Ba2Mn2BiSb3 (I4mm): finding the right biaxial strain in the (001) plane for a target maximum atomic spin moment

So for Ba2Mn2BiSb3 (I4mm), we're looking for the biaxial strain in the (001) plane where the maximum atomic spin moment comes out at 4.33 μB, within 0.01 μB. The runs are PBE, done in CP2K. We can't pick any setting we like. We can run at -3, -1.5, 0, +1.5 and +3 %, and only there.

Let's begin at +3 %. We get 4.41 μB.
Too high at the extreme setting. So we can drop that end and look only the other way. 0 % is next. The result is 4.36 μB.
A linear estimate from the last two runs says about -1.8 %. Closest available is -1.5 %. It gives 4.33 μB.
That is close enough to 4.33 μB. The search is done after three runs.